Which of the films that contain vanadium reaches a target density of states near the Fermi level

This brief searches 10 films that contain vanadium for one whose density of states near the Fermi level is 0.558 states/eV per atom, to within 0.030 states/eV per atom. Each candidate is calculated in turn with PBEsol, using the unnamed code. Below, the mean nearest-neighbour distance of each candidate is given as found in earlier calculations.

```json
[
  {"candidate": "HfVB2(100)", "crystal structure": "Pmn2_1", "film": "9.2 Å", "mean nearest-neighbour distance (Å)": 2.03},
  {"candidate": "V3CoRu2(110)", "crystal structure": "–", "film": "13 Å, Co at the surface", "mean nearest-neighbour distance (Å)": 2.46},
  {"candidate": "VMnB2(010)", "crystal structure": "Amm2", "film": "6.0 Å", "mean nearest-neighbour distance (Å)": 1.94},
  {"candidate": "ZrVP(001)", "crystal structure": "Pnma", "film": "11.7 Å", "mean nearest-neighbour distance (Å)": 2.48},
  {"candidate": "V8Pt(101)", "crystal structure": "–", "film": "11 Å, V at the surface", "mean nearest-neighbour distance (Å)": 2.46},
  {"candidate": "V3GeN(110)", "crystal structure": "Cmcm", "film": "5.7 Å", "mean nearest-neighbour distance (Å)": 2.00},
  {"candidate": "TaV2MoC4(010)", "crystal structure": "C2/m", "film": "6.0 Å", "mean nearest-neighbour distance (Å)": 2.00},
  {"candidate": "VIr3(100)", "crystal structure": "I4/mmm", "film": "5.7 Å", "mean nearest-neighbour distance (Å)": 2.59},
  {"candidate": "VNi3Rh5(100)", "crystal structure": "–", "film": "8 Å, Ni at the surface", "mean nearest-neighbour distance (Å)": 2.46},
  {"candidate": "Zr2Ti3V10C10(11-20)", "crystal structure": "–", "film": "7 Å, Zr at the surface", "mean nearest-neighbour distance (Å)": 1.97}
]
```

For films that contain vanadium, earlier results suggest that the mean nearest-neighbour distance and the density of states near the Fermi level tend to rise together. Candidates with a larger mean nearest-neighbour distance are therefore expected to have a higher density of states near the Fermi level.

We start with V8Pt(101), which gives 1.112 states/eV per atom. The result lies above the target. The next candidate therefore has a smaller mean nearest-neighbour distance: HfVB2(100), at 2.03 Å, which gives 0.567 states/eV per atom. The result is close enough to 0.558 states/eV per atom, so this crystal is the one the search was looking for.